Search among 14 films with (001) faces for an electron affinity of 1.2 eV, within 0.2 eV. Method: PBEsol in GPAW, one candidate per run. Previously calculated band gaps of the candidates are as follows.

\begin{tabular}{lrrr}
\hline
candidate & crystal structure & film & band gap (eV) \\
\hline
BaMoS4(001) & I4\_1/a & 8.1 Å & 1.26 \\
Rb2CuBr2Cl2(001) & Cmce & 3.6 Å & 0.65 \\
Sc2TaNbO8(001) & Immm & 3.4 Å & 2.15 \\
CaMgS2(001) & – & 10 Å, Ca at the surface & 2.47 \\
ScInO3(001) & C2/m & 13.1 Å & 2.76 \\
LiCl(001) & rock salt & 5.1 Å & 5.82 \\
RbAg2Br3(001) & – & 10 Å, Ag at the surface & 1.32 \\
NaBF4(001) & Cmcm & 10.3 Å & 7.71 \\
MnWO4(001) & P2/c & 10.0 Å & 0.80 \\
AlHO2(001) & Pa-3 & 4.8 Å & 4.34 \\
PbF2(001) & Pnma & 11.5 Å & 4.24 \\
SnO2(001) & P4\_2/mnm & 6.4 Å & 0.89 \\
InS(001) & Pnnm & 3.9 Å & 1.41 \\
CsCl(001) & rock salt & 6.9 Å & 4.73 \\
\hline
\end{tabular}

Guide for the choice: in earlier results on films with (001) faces, those with a larger band gap mostly had a smaller electron affinity.

The first candidate is InS(001), with an electron affinity of 4.2 eV.

A candidate with a larger band gap should bring the value down. The next one is LiCl(001), whose band gap is 5.82 eV, and it gives 1.3 eV.

This crystal is the one sought. Search complete.